Crystals that contain tin: which one has the wanted Debye temperature

Which of 12 crystals that contain tin has a Debye temperature of 183.0 K, within 20.0 K? Candidates are calculated one at a time with MACE-MPA-0 using MACE.

The following values of the volume per atom were calculated earlier. There is one per candidate.

```
candidate            volume per atom (Å³)
Li4Mg2SiSn (Cmm2)                  17.635
CsSnI2Br (P4/mmm)                  46.677
CdSnTeS (R3m)                      27.109
Si2Sn (I-4m2)                      25.036
SrAl2SnO6 (R3)                     11.130
Ge3SnTeSe3 (P4/mmm)                25.089
Li2ZnSnS4 (Pmn2_1)                 21.905
SiGe2SnO8 (Pm)                      9.975
SiGeSnO6 (P1)                      15.264
Sn3Te2S (I4/mmm)                   30.210
BaSrHfSnO6 (P4/mmm)                14.380
CuAg2Sn (Pmn2_1)                   17.783
```

Candidates are chosen with one trend in mind. In earlier results for crystals that contain tin, those with a larger volume per atom mostly show a lower Debye temperature. For BaSrHfSnO6, the first candidate, the Debye temperature is 483.1 K. The value is too high. The next crystal, Sn3Te2S, has a larger volume per atom of 30.210 Å³. The result is 195.5 K. This crystal reaches 183.0 K within the tolerance. The search stops here.